Question: at which biaxial strain in the (0001) plane does the in-plane stress of MgSiO3 (R-3) reach 14.0 GPa, within 2.0 GPa? Calculations with PET-OMat-S in UPET 0.3.1 are used to find out. Calculations are limited to -3, -1.5, +1.5 and +3 %.

At -3 % the result is -17.3 GPa. More stretching needs more tensile stress. With the value too low, that points to -1.5 % as the next setting. Result: -8.3 GPa.

The step helped but fell short. Next is +1.5 %, with 7.5 GPa. Drawing a straight line through the two latest results points to roughly +2.7 %. At +3 %, the nearest setting, the value is 14.2 GPa. Target reached, and the search ends after four runs.

All runs described above are listed below in the order they were made.

```
strain (%)  in-plane stress (GPa)
-3                          -17.3
-1.5                         -8.3
1.5                           7.5
3                            14.2
```